Selection of a crystal from crystals with the rock-salt structure by its effective electron mass

This search covers 13 crystals with the rock-salt structure. It looks for an effective electron mass of 0.14 mₑ, within 0.01 mₑ. Each run is an SCAN calculation in GPAW for a single candidate. For each candidate, the band gap was calculated earlier. The table below collects these values.

| candidate | band gap (eV) |
|---|---|
| PbS | 0.585 |
| PbSe | 0.541 |
| BaTe | 1.938 |
| MgSe | 2.474 |
| KBr | 5.070 |
| InF | 1.136 |
| NaBr | 4.989 |
| TlF | 2.251 |
| KCl | 5.879 |
| PbTe | 0.863 |
| CsF | 6.036 |
| LiCl | 7.271 |
| KI | 4.586 |

Guide for the search: earlier results for crystals with the rock-salt structure. In these, the effective electron mass is mostly larger where the band gap is larger.

1. MgSe is calculated first. It gives 0.30 mₑ.
2. The value lies above the target. So the next candidate should have a smaller band gap. PbSe is chosen, at 0.541 eV. Its result is 0.14 mₑ.

This is the crystal looked for. The search concludes.